Which thickness of a hydrogen-capped film with (110) faces brings the band gap of GeSn (zinc blende) to 0.48 eV within 0.05 eV? PBE+SOC runs in GPAW decide it. The input structures are PBEsol relaxed structures. Only 4.3, 6.5, 8.6 and 10.8 Å are available as settings.

At 8.6 Å the result is 0.71 eV.

The value is above target. One run does not show which way to go, so 4.3 Å is tried next, giving 1.52 eV.

Wrong way. Going to the other side, at 10.8 Å: 0.49 eV.

This lies within tolerance. No further runs are needed.